The aim here is to find which of 11 crystals of space group Cmmm has a bulk modulus of 206.51 GPa within 5.00 GPa, calculating the bulk modulus with PET-OMat-S in UPET 0.3.1 for one candidate at a time.

For each candidate, the mean nearest-neighbour distance is already known from previous calculations and is shown below.

| candidate | mean nearest-neighbour distance (Å) |
|---|---|
| Al6Co2Cu3Rh | 2.529 |
| Hf4Tl2Sn | 2.891 |
| ZrTa | 2.950 |
| TaV3O8 | 1.960 |
| FeCoPt2 | 2.681 |
| CaZn3Pd2 | 2.676 |
| HfNbO4 | 2.079 |
| NbAl3C4 | 2.145 |
| MgAl3 | 2.904 |
| VW2MoSi8 | 2.595 |
| Al4NiPt2Ru | 2.573 |

Among crystals of space group Cmmm, a larger mean nearest-neighbour distance has mostly gone along with a lower bulk modulus in earlier results, which served as a guide in this search. The first candidate is ZrTa, whose bulk modulus comes out as 120.90 GPa. To raise the value, the search moves to a smaller mean nearest-neighbour distance and takes Al6Co2Cu3Rh (2.529 Å), which gives 145.61 GPa. Being too low, the result leads to NbAl3C4, a candidate with a smaller mean nearest-neighbour distance of 2.145 Å. Its calculation gives 210.93 GPa. That matches 206.51 GPa within the tolerance, so this crystal is the one being looked for.